Selecting from crystals that contain zinc by elastic constant C12

The task is to find which of 10 crystals that contain zinc has an elastic constant C12 of 92.1 GPa, within 3.0 GPa. The elastic constant C12 is calculated for one candidate at a time, with SevenNet-l3i5 in SevenNet.

From earlier calculations, the volume per atom of each candidate is already known, and the values are listed below.

| candidate | volume per atom (Å³) |
|---|---|
| Zn2AlInO5 (P6_3/mmc) | 11.845 |
| Ca6Ti2ZnCoO12 (R32) | 12.397 |
| Zn3CdTe4 (P-43m) | 31.191 |
| TaNb3Zn2Ge4Sb2 (I4mm) | 18.475 |
| Zr2TiZn (R-3m) | 19.756 |
| MgZnSe2 (R3m) | 25.365 |
| MgZn3Si4N8 (R-3m) | 8.817 |
| LiZnAs (half-Heusler) | 17.812 |
| ZnAlAu (half-Heusler) | 18.871 |
| ZnBeS2 (I-42d) | 17.074 |

Among crystals that contain zinc, a larger volume per atom has mostly gone together with a lower elastic constant C12 in earlier results. This trend, which we apply only within crystals that contain zinc, guides our choice.

The first candidate is MgZnSe2, whose elastic constant C12 comes out at 35.1 GPa.

The result is too low, so we pick LiZnAs, which has a smaller volume per atom of 17.812 Å³. Its calculation gives 36.5 GPa.

As this falls short, the next choice is Zn2AlInO5, whose volume per atom of 11.845 Å³ is smaller, and its result is 121.3 GPa.

On a straight line through the last two points, the target corresponds to a volume per atom of about 13.900 Å³. We therefore take Ca6Ti2ZnCoO12, whose volume per atom of 12.397 Å³ is the closest left, and obtain 93.7 GPa.

The search is thus finished after four runs, since this crystal is the one we set out to find.